For CaTiO3 (I4/mcm), the biaxial strain in the (001) plane is varied until the density reaches 4.10 g/cm³ within 0.01 g/cm³, with each run calculated by rigid-ion Morse in LAMMPS. The choice is limited to -4.5, -3, -1.5 and 0 %, because runs were possible only at these settings.

We start at -4.5 %, which gives 4.20 g/cm³. Up to this point the value was too high. It is known that stretching a crystal usually lowers its density, so the search moved to -3 % and obtained 4.14 g/cm³.

The last two runs give a linear estimate of about -2.0 %. The nearest setting to this is -1.5 %, where the result is 4.07 g/cm³. The neighbouring settings -3 % and -1.5 % gave results on either side of 4.10 g/cm³, but neither came within the tolerance. The closer of the two was -1.5 %, with 4.07 g/cm³. A straight line between the two results reaches 4.10 g/cm³ at about -2.1 %.